Question: which of 10 films that contain bismuth reaches an ionisation energy of 4.913 eV, within 0.100 eV? Candidates are taken one by one and calculated with HSE06 in the unnamed code. Structural relaxation was done first, with r2SCAN, and the calculations here were run on the resulting structures. Earlier calculations give the following values of band gap for the candidates.

| candidate | crystal structure | film | band gap (eV) |
|---|---|---|---|
| InBiS2(010) | P2_1/m | 11.1 Å | 0.903 |
| MoBiF6(10-10) | R-3 | 4.9 Å | 3.161 |
| LaNiBi(110) | half-Heusler | 4.7 Å | 1.022 |
| In3BiS6(010) | P2_1/m | 7.7 Å | 2.177 |
| Ba2FeBiO6(110) | Fm-3m | 8.7 Å | 1.805 |
| Ga4CdBi4S(010) | R3m | 6.6 Å | 0.692 |
| Sr2Ca2BiSbO(100) | I4mm | 9.5 Å | 0.427 |
| Sc2BiP(11-20) | P6_3/mmc | 3.8 Å | 1.399 |
| BiAsSe(110) | Pnma | 7.0 Å | 0.730 |
| Na3Bi(110) | Fm-3m | 10.8 Å | 0.218 |

In previous results for films that contain bismuth, the ionisation energy is mostly higher when the band gap is larger. That trend guides which candidate to try.

We start with InBiS2(010). Its ionisation energy comes out as 5.428 eV.

Above the target. Next is Sr2Ca2BiSbO(100), with a band gap of 0.427 eV, which is smaller. The calculation gives 2.844 eV.

Through the last two results a straight line suggests a band gap near 0.808 eV. BiAsSe(110), at 0.730 eV, is the nearest of the remaining candidates and gives 4.951 eV.

The result is within the tolerance. This is the crystal we were searching for.